We ask which of 11 crystals of three elements has a minimum direct gap of 3.571 eV, within 0.100 eV, and calculate the minimum direct gap one candidate at a time with PBE0 in PySCF. The crystal structures stem from an earlier r2SCAN relaxation.

For every candidate, we know the mean atomic mass in advance, as the table shows.

| candidate | structure | mean atomic mass (u) |
|---|---|---|
| CsSbI4 | Cmmm | 127 |
| Sc2GeTe4 | I-4m2 | 96 |
| GaInAs2 | P3m1 | 84 |
| Ga3AlAs4 | P3m1 | 67 |
| Ga2SbAs | P-4m2 | 84 |
| SiGeO4 | F-43m | 27 |
| Al2InSb3 | I-4m2 | 89 |
| PbTiO3 | cubic perovskite | 61 |
| HfGeO4 | P-4m2 | 53 |
| AlBP2 | Pmn2_1 | 25 |
| YPtP | half-Heusler | 105 |

Earlier work on crystals of three elements shows the minimum direct gap mostly falling as the mean atomic mass rises, so candidates with a higher mean atomic mass are expected to have a smaller minimum direct gap.

The search starts with Ga2SbAs and yields 1.121 eV.

Too low. The next candidate, SiGeO4, has a lower mean atomic mass (27 u) and yields 6.876 eV.

A linear estimate from the last two results suggests a mean atomic mass of about 60 u. Among those left, PbTiO3 is closest with 61 u. Its result is 3.513 eV.

With this result the search finds its crystal and stops after three runs.